## Which of the crystals that contain silicon has the wanted band gap?

The question is which of 11 crystals that contain silicon has a band gap of 4.407 eV, within 0.200 eV. It is answered by calculating the band gap of the candidates one by one, with HSE06 in VASP 6.6.1. The crystal structures used here had been relaxed beforehand with a different method, PBE. The following table lists the mean atomic mass of each candidate, which is already known.

<table>
<tr><th>candidate</th><th>structure</th><th>mean atomic mass (u)</th></tr>
<tr><td>SiGeO4</td><td>Pmn2_1</td><td>27</td></tr>
<tr><td>Si7Ge</td><td>P-43m</td><td>34</td></tr>
<tr><td>SiSnC2</td><td>P-4m2</td><td>43</td></tr>
<tr><td>MoSi2</td><td>P6_222</td><td>51</td></tr>
<tr><td>Si5GeSn2</td><td>Cmm2</td><td>56</td></tr>
<tr><td>Si2Ge3Sn5</td><td>Cm</td><td>87</td></tr>
<tr><td>Si2Sn</td><td>P3m1</td><td>58</td></tr>
<tr><td>SiSn3</td><td>P-4m2</td><td>96</td></tr>
<tr><td>SiGeSn2O8</td><td>P1</td><td>39</td></tr>
<tr><td>Sc3AlSi</td><td>Pm-3m</td><td>38</td></tr>
<tr><td>Mg2SiO4</td><td>I4/mmm</td><td>20</td></tr>
</table>

From earlier results it is known that, for crystals that contain silicon, the band gap is mostly smaller when the mean atomic mass is higher. This rule, which is limited to crystals that contain silicon, is followed here.

1. The first candidate is SiSnC2, for which a band gap of 1.903 eV is obtained.
2. A lower mean atomic mass should bring the value up, so Mg2SiO4 is chosen, with 20 u. Its result is 5.178 eV.
3. From the last two results, a straight line suggests a mean atomic mass of about 25 u. The candidate closest to this is SiGeO4, with 27 u, and a value of 4.501 eV is found.

The target, 4.407 eV, is met within the tolerance, so the search ends with this crystal after three runs.